# CoAuAs (P-62m): pressure required for a given maximum atomic spin moment

The pressure at which the maximum atomic spin moment of CoAuAs (P-62m) equals 0.766 μB, to within 0.007 μB, is found by calculations in VASP 6.6.1 with PBEsol. The calculations are restricted to the settings 0, 2.5, 5 and 7.5 GPa.

At 2.5 GPa, the first run yields 0.814 μB.

Too high, direction unknown. Second run at 5 GPa: 0.769 μB. The result lies within the tolerance, and the search stops here, after two runs.